# Finding the pressure that gives Ru (hcp) a chosen density

Using PBE in CP2K, we look for the pressure at which Ru (hcp) has a density of 12.54 g/cm³, give or take 0.02 g/cm³. Calculations are available only at the following settings: 0, 2.5, 5 and 10 GPa.

At 0 GPa, the first calculation gives 12.17 g/cm³. The next run uses 2.5 GPa. It was chosen because the value so far is too low and because pressure raises the density. The result is 12.27 g/cm³. A straight line through the last two runs reaches the target at about 9.3 GPa. The nearest setting available is 10 GPa, which gives 12.53 g/cm³. This meets the target within the tolerance, and the search is complete after three runs.